**Matching a target minimum direct gap within crystals that contain cadmium**

Using LDA in SIESTA, we calculate the minimum direct gap of 15 crystals that contain cadmium one by one until one comes within 0.100 eV of 4.662 eV.

We already have the mean atomic mass for each candidate, so we list it here:

```
candidate            mean atomic mass (u)
CdPbSeS (P3m1)                        108
CdS (P3m1)                             72
Zn3CdO4 (P-43m)                        47
BeCd2HgTe4 (Pmm2)                     118
Cd6SeS5 (P3m1)                         76
CdCl2 (Pnnm)                           61
Zn3Cd3Te5S (Cm)                       100
ZnCd3Te3Se (R3m)                      108
Cd3Hg2S5 (I-4m2)                       90
CdSiO3 (R-3)                           38
MgZn2CdS4 (P3m1)                       49
Zn2Cd4Te3Se3 (P3m1)                   100
MgCdC2O6 (R-3)                         26
Cd4HgSe5 (I-4m2)                      105
Cd5Te4Se (I-4)                        115
```

In earlier results for crystals that contain cadmium, the crystals with a smaller minimum direct gap were mostly the ones with a higher mean atomic mass, so we use the mean atomic mass to guide the search. The first candidate is CdS, and its minimum direct gap comes out as 1.150 eV. To bring the value up, we choose a crystal with a lower mean atomic mass, namely CdSiO3 (38 u). The result is 2.859 eV. Too low, so the next candidate should have a lower mean atomic mass. We take MgCdC2O6 (26 u) and get 4.728 eV. The result falls inside the tolerance, so this crystal is the one we were after.